### Crystals that contain indium: screening for a target band gap

Target for this search: a band gap of 1.56 eV, within 0.08 eV, among 12 crystals that contain indium. The candidates are calculated one by one with rSCAN in VASP 6.6.1. Prior to these calculations, all structures had been relaxed using PBE. As a guide, the mean atomic mass of each candidate is tabulated below.

```
candidate   structure  mean atomic mass (u)
GaInN2           P3m1                 53.14
InW         CsCl type                149.33
GaInBi2O6          R3                 69.85
Y3Al2InN6        P3m1                 43.30
AlIn3Cd2O8       R-3m                 51.73
CsInCl2          Cmcm                 79.66
AlGa2InS6          Cm                 47.36
GaInBiI        P6_3mc                130.11
In2AgGe2     I4_1/amd                 96.55
GaIn3O6            R3                 51.02
In2TeS2        I4/mmm                 84.27
In3AsPN            Pm                 77.39
```

Previous results for crystals that contain indium point to an opposing tendency, namely that a higher mean atomic mass mostly accompanies a smaller band gap. This informs the choice. Starting with InW, the result was 0.00 eV. Too low. Following the rule of thumb, In2AgGe2 was chosen next for its lower mean atomic mass of 96.55 u, and it gave 0.00 eV. The result falls short of the target. The next candidate is therefore AlGa2InS6, whose mean atomic mass is lower at 47.36 u. Its result was 1.41 eV. The value lies below the target. The next calculation was for Y3Al2InN6, which has a lower mean atomic mass (43.30 u), and the result was 1.53 eV. The result matches the target of 1.56 eV, so this is the crystal that was looked for. The search took four runs.